**Finding a crystal with a target formation energy among crystals of space group C222**

We search 8 crystals of space group C222 for a formation energy of −3.3811 eV/atom, within 0.1000 eV/atom, and calculate the formation energy for one candidate at a time with PBEsol in VASP 6.6.1.

Each candidate's volume per atom is known from earlier calculations. The values are as follows.

\begin{tabular}{lr}
\hline
candidate & volume per atom (Å³) \\
\hline
Al8Cu3Pt & 14.906 \\
ZrHfTi2O8 & 12.670 \\
TiSi2O6 & 15.743 \\
Al5InSb2As4 & 25.781 \\
In8CdNi & 23.794 \\
Si4GeSnO12 & 15.426 \\
HfSi2O6 & 16.953 \\
ZrSi2O6 & 17.186 \\
\hline
\end{tabular}

For crystals of space group C222, earlier results link a larger volume per atom to a higher formation energy in most cases, and this guides the choice.

1. We begin the search with ZrSi2O6. Its formation energy comes out as −2.9897 eV/atom.
2. To bring the result down, we look for a crystal with a smaller volume per atom. TiSi2O6, at 15.743 Å³, gives −2.9250 eV/atom.
3. With TiSi2O6, the result moves the wrong way, contrary to the rule of thumb. This shows that more than the volume per atom matters, so we keep searching. Because the result is too high, we move to a smaller volume per atom and choose Al8Cu3Pt (14.906 Å³). Its result is −0.3163 eV/atom.
4. Instead of approaching the target, the result for Al8Cu3Pt moves away from it. So the volume per atom is only part of the picture, and we carry on. With the result above the target, we turn to a smaller volume per atom. The candidate ZrHfTi2O8 has a volume per atom of 12.670 Å³ and gives −3.3460 eV/atom.

The result falls within the tolerance, so this is the crystal the search is after.